Calculations with PET-OMAD-S in UPET are used to find the pressure at which the density of K2SiF6 (Fm-3m) comes to 3.31 g/cm³, within 0.04 g/cm³. Runs are possible at 0, 3, 6, 9 and 12 GPa and at no other settings.

A first run was made at 9 GPa, giving 3.47 g/cm³.

The value obtained so far is too high. Since pressure raises the density, the next run is made with 3 GPa, which gives 3.07 g/cm³.

Drawing a straight line through the last two results gives about 6.6 GPa for the target. At 6 GPa, the nearest setting available, 3.30 g/cm³ was found.

This agrees with the target of 3.31 g/cm³ within the tolerance. The search is therefore completed, after three runs.